Among 14 crystals that contain oxygen, find one with an elastic constant C11 of 244 GPa (tolerance 6 GPa). Calculations: MACE-MPA-0 in MACE 0.3.16, one candidate per run.

Previous calculations provide the formation energy for each candidate, listed below.

| candidate | formation energy (eV/atom) |
|---|---|
| Hf3NbO8 (P4/mmm) | −3.3678 |
| Mg2ZnHgO4 (P4mm) | −1.7473 |
| Li2TaAsO6 (R3) | −2.2278 |
| Cu2O (Pn-3m) | −0.4886 |
| LuScO3 (R3m) | −3.7136 |
| Zn3Cu2O5 (R3m) | −1.1507 |
| BaCaNb2O6 (P4mm) | −2.8682 |
| Ce2CuO4 (I4/mmm) | −2.8363 |
| CdCu5O6 (P3m1) | −0.6251 |
| Zn3GeO4 (P4/mmm) | −1.1999 |
| SrRu2PbO6 (Fm-3m) | −1.4578 |
| Al2GaInO6 (P-3m1) | −2.4694 |
| Ba2MgTeO6 (Fm-3m) | −2.4233 |
| CaZn3O4 (P3m1) | −1.8504 |

Earlier results for crystals that contain oxygen show that a higher formation energy mostly goes with a lower elastic constant C11, which guides the choice here.

Starting with Ba2MgTeO6: 158 GPa. Fell short. Next, LuScO3, whose formation energy is lower at −3.7136 eV/atom, gives 239 GPa. That is the one, so no further candidates need to be checked.